# Which of the crystals of space group P4/mmm that contain copper has the wanted longitudinal speed of sound

Target: a longitudinal speed of sound of 6.007 km/s, within 0.100 km/s. Candidates: 13 crystals of space group P4/mmm that contain copper. Each is calculated in turn with PBEsol in VASP 6.6.1.

Known volume per atom, taken from earlier calculations, per candidate:

| candidate | volume per atom (Å³) |
|---|---|
| Co3Cu | 10.619 |
| TaAl5CuW | 14.882 |
| InCuAu2 | 16.582 |
| NbCu2Ir | 13.730 |
| CuRu3 | 12.974 |
| Al2CuPt | 13.669 |
| Ta2AlCu | 15.471 |
| Nb3AlCu2 | 15.101 |
| CuIr2W | 13.851 |
| CuAgBr2 | 20.794 |
| ZnCuO2 | 9.441 |
| NbCu | 14.638 |
| CuPd2Sn | 15.081 |

For crystals of space group P4/mmm that contain copper, earlier results indicate that the longitudinal speed of sound is mostly lower where the volume per atom is larger. The search uses this to decide which candidate to try. First candidate: CuIr2W, with 5.015 km/s. This is too low. The next candidate is Co3Cu, whose volume per atom is smaller, at 10.619 Å³. It gives 5.993 km/s. This crystal meets the target. Done.